# Picking a crystal by its minimum direct gap from crystals of three elements

The task is to find, among 11 crystals of three elements, a crystal whose minimum direct gap is 1.0 eV within 0.1 eV. I run PBE+D3(BJ) in the unnamed plane-wave code for one candidate after another.

The mean atomic mass is known for all candidates. The table below shows it.

| candidate | mean atomic mass (u) |
|---|---|
| Ga2SeS (Cm) | 63 |
| SbAsSe3 (Pnma) | 87 |
| Ta3SeI7 (P6_3mc) | 137 |
| AlAuF4 (Cmmm) | 50 |
| Sn3Se2S4 (P-1) | 71 |
| KNbO3 (P4mm) | 36 |
| TaSbC2 (R3m) | 82 |
| MgBe3O4 (I-42m) | 14 |
| Sn3SeS5 (P3m1) | 66 |
| ScSbTe3 (P3m1) | 110 |
| HfPt2Se6 (C2/m) | 116 |

In earlier results for crystals of three elements, the mean atomic mass and the minimum direct gap mostly move in opposite directions: a higher mean atomic mass usually means a smaller minimum direct gap. I let this guide the search.

The first candidate is HfPt2Se6, and its minimum direct gap comes out as 0.6 eV.

Since the value is too low, I move to ScSbTe3, whose mean atomic mass is lower at 110 u. The result is 0.9 eV.

So this crystal is the one I wanted, and I stop here.